## Finding a crystal with a specified ionisation energy among films with (11-20) faces

An ionisation energy of 6.4 eV, with a tolerance of 0.1 eV, is to be found among 9 films with (11-20) faces. Each candidate is calculated separately with WC in GPAW. Geometries were taken from a previous relaxation with PBE. Values of band gap known from earlier calculations are listed below for each candidate:

<table>
<tr><th>candidate</th><th>crystal structure</th><th>film</th><th>band gap (eV)</th></tr>
<tr><td>Cd2HgSeS2(11-20)</td><td>P3m1</td><td>8.6 Å</td><td>1.16</td></tr>
<tr><td>Cd2SeS(11-20)</td><td>R3m</td><td>4.3 Å</td><td>1.97</td></tr>
<tr><td>AlGaInP3(11-20)</td><td>P3m1</td><td>6.0 Å</td><td>0.62</td></tr>
<tr><td>GaInAsN(11-20)</td><td>R3m</td><td>5.7 Å</td><td>0.26</td></tr>
<tr><td>B2PN(11-20)</td><td>R3m</td><td>8.7 Å</td><td>0.21</td></tr>
<tr><td>GaAlN2(11-20)</td><td>R3m</td><td>6.3 Å</td><td>1.98</td></tr>
<tr><td>Zn2SeS(11-20)</td><td>R3m</td><td>7.9 Å</td><td>2.08</td></tr>
<tr><td>MgZnO2(11-20)</td><td>R3m</td><td>4.9 Å</td><td>2.02</td></tr>
<tr><td>Li2HfF6(11-20)</td><td>P-31m</td><td>10.1 Å</td><td>4.48</td></tr>
</table>

Among films with (11-20) faces, band gap and ionisation energy mostly rise together according to earlier results. This trend was used to pick the next candidate.

B2PN(11-20) was calculated first and gives 4.9 eV. Too low a value is obtained, so the search moves to a larger band gap. Zn2SeS(11-20), at 2.08 eV, gives 5.9 eV. As the result is below the target, Li2HfF6(11-20) was chosen next for its larger band gap (4.48 eV). This gives 7.4 eV. The search is concluded without a match. Based on the results so far and the selection rule used, the sought crystal should have a band gap between 2.08 eV and 4.48 eV, but none of the untried candidates falls in that range. The closest result, 5.9 eV, was obtained for Zn2SeS(11-20).